Out of 9 crystals that contain lithium, we want the one with an effective electron mass of 0.53 mₑ, within 0.09 mₑ. Calculations use AM05 in Quantum ESPRESSO 7.5 and treat one candidate at a time. Keep in mind that the geometries come from a PBEsol relaxation carried out beforehand.

The table below lists the band gap for each candidate, taken from earlier calculations.

| candidate | structure | band gap (eV) |
|---|---|---|
| NaLi5P2 | P3m1 | 0.864 |
| KLiTa2O6 | R3 | 4.590 |
| LiH2N | I-4 | 3.362 |
| NaLi5As2 | P3m1 | 0.782 |
| Li2CuBr3 | P-3m1 | 2.039 |
| NaLiAs2Se4 | Cm | 0.543 |
| LiAsSe2 | Cm | 0.382 |
| Cs2LiGaCl6 | Fm-3m | 2.552 |
| NaLiTa2O6 | R3 | 4.566 |

In earlier work on crystals that contain lithium, crystals with a larger band gap mostly had a larger effective electron mass. We rely on this trend, within crystals that contain lithium, to pick the next candidate.

1. For NaLi5As2, the first crystal we calculate, the effective electron mass is 0.33 mₑ.
2. The result is below target, so NaLi5P2, with a larger band gap of 0.864 eV, is next. It gives 0.35 mₑ.
3. With the value too low, the next choice is Li2CuBr3, which has a larger band gap of 2.039 eV and gives 0.30 mₑ.
4. Against the expected trend, Li2CuBr3 takes us further from the target. The band gap alone does not decide the outcome, and we go on. As the value falls short of the target, the next candidate is chosen with a larger band gap. This is Cs2LiGaCl6 (2.552 eV), which yields 0.49 mₑ.

That makes it the crystal we set out to find.